To find which of 12 crystals that contain potassium comes within 30.0 cm⁻¹ of a maximum zone-centre phonon frequency without LO shift of 877.2 cm⁻¹, I ran LDA in SIESTA 5.4.2 for one candidate at a time. Previous calculations provide the volume per atom for all candidates, as follows:

```
candidate                 volume per atom (Å³)
KCd4P3 (R-3m)                            22.48
K2ZnHgAs2 (P-6m2)                        26.40
KScO2 (R-3m)                             12.96
KCdSb (P4/nmm)                           29.49
K2TaNbO6 (P4/mmm)                        12.36
KBa2BrO6 (Fm-3m)                         14.32
K2PtC2 (P-3m1)                           22.39
KGaSeO (Pmm2)                            21.56
KIn2Cl3 (Immm)                           29.16
K2TaBiO6 (P4/mmm)                        13.47
KAu5 (P6/mmm)                            20.54
KNbO3 (cubic perovskite)                 12.43
```

Among crystals that contain potassium, a larger volume per atom has mostly gone with a lower maximum zone-centre phonon frequency without LO shift in earlier results. That guided the choice here.

First candidate: KIn2Cl3, giving 160.3 cm⁻¹.

Below the target. KAu5 has a smaller volume per atom, 20.54 Å³, and gives 198.9 cm⁻¹.

Since the value is too low, the next choice is K2TaNbO6, whose volume per atom is smaller at 12.36 Å³. The result is 862.5 cm⁻¹.

This is the crystal in question. The search is finished after three runs.